Using the unnamed code with PBE, I searched for the pressure at which the lattice parameter c of Y2Al3BN6 (Cm) comes to 7.6309 Å, within 0.0060 Å. The runs are limited to the following settings: 0, 1.5, 3, 4.5 and 6 GPa.

Run 1 at 0 GPa comes out at 7.6827 Å. The value so far is too high. Since pressure usually shortens the lattice parameters, the next run goes to 1.5 GPa, which gives 7.6488 Å. The value is closer but not there yet, so 3 GPa is next. It gives 7.6181 Å. Neither 1.5 GPa nor 3 GPa gets within the tolerance, although the target of 7.6309 Å lies between their results and the two settings are neighbours. Closest result: 7.6181 Å, from 3 GPa. By linear interpolation the target corresponds to about 2.4 GPa.